So here's the problem: for Al2Cu (I4/mcm), what biaxial strain in the (001) plane gives a density of 4.302 g/cm³, to within 0.009 g/cm³? We'll work it out with PBEsol calculations in VASP 6.6.1. Runs exist for 0, +1, +2 and +3 %. Those are the only settings we can pick from.

Our first setting is 0 %, and it gives 4.492 g/cm³. The value so far is too high. We know that stretching a crystal usually lowers its density, so the next setting should lie on the side that corrects this. That points to +2 %, which gives 4.373 g/cm³. A linear estimate from the last two points puts the target near +3.2 %. So we go to +3 %, the closest available setting, and get 4.308 g/cm³. So the result falls within the tolerance, and the search is finished after three runs.